**On the choice of biaxial strain in the (001) plane for a given density of In3Se2S (Cm)**

This search seeks the biaxial strain in the (001) plane for which In3Se2S (Cm) has a density of 5.32 g/cm³, with a tolerance of 0.02 g/cm³. Each run is a PBE+D3(BJ) calculation performed in VASP. Within this study, a crystal can be evaluated at -3, -1.5, 0, +1.5 and +3 % only.

A first calculation is made at +3 % and returns 5.05 g/cm³. The result up to this point is too low. Given that stretching a crystal usually lowers its density, the setting 0 % is examined next. It gives 5.23 g/cm³. A linear estimate from the last two runs places the target near -1.5 %. The closest setting available is -1.5 %, which yields 5.33 g/cm³. The target of 5.32 g/cm³ is thereby met within the tolerance, and the search stops here.

All runs of this study are tabulated below in the order of their execution.

```
strain (%)  density (g/cm³)
3                      5.05
0                      5.23
-1.5                   5.33
```